# Finding the pressure at which RuO2 (rutile) reaches a target density

The question addressed here is the pressure needed for the density of RuO2 (rutile) to reach 7.30 g/cm³ within 0.01 g/cm³. It is answered by PBEsol calculations run in Quantum ESPRESSO. Calculations are available only at 0, 1.5, 3 and 6 GPa.

Beginning at 0 GPa, the calculation returns 7.16 g/cm³. So far the value is too low. It is known that pressure raises the density. The next run accordingly used 1.5 GPa and obtained 7.19 g/cm³. A straight line through the last two runs reaches the target at about 7.0 GPa. The nearest available setting is 6 GPa, which gives 7.30 g/cm³. This meets the target 7.30 g/cm³ within the tolerance, and no further run is needed.